There are 9 crystals of two elements to choose from. We look for one with a minimum direct gap of 5.328 eV, within 0.200 eV, calculating one candidate at a time with revPBE+D3(BJ) in CP2K 2026.2. For each candidate, the mean nearest-neighbour distance is already known from previous calculations. The table below shows these values.

| candidate | mean nearest-neighbour distance (Å) |
|---|---|
| SiO2 (rutile) | 1.765 |
| InSe (P6_3/mmc) | 2.661 |
| GeO2 (I-42d) | 1.773 |
| KH (rock salt) | 2.810 |
| PbTe (zinc blende) | 3.132 |
| Al2O3 (R-3c) | 1.853 |
| ZnF2 (fluorite) | 2.197 |
| BN (NiAs type) | 1.742 |
| ZnTe (wurtzite) | 2.625 |

Among crystals of two elements, a larger mean nearest-neighbour distance has in earlier results mostly gone together with a smaller minimum direct gap. The search draws on this tendency.

A first calculation for GeO2 gives a minimum direct gap of 4.025 eV. The next candidate, BN, has a smaller mean nearest-neighbour distance of 1.742 Å, since the last result was too low. It gives 5.334 eV. This meets the target of 5.328 eV within the tolerance. The crystal sought has been found after two runs.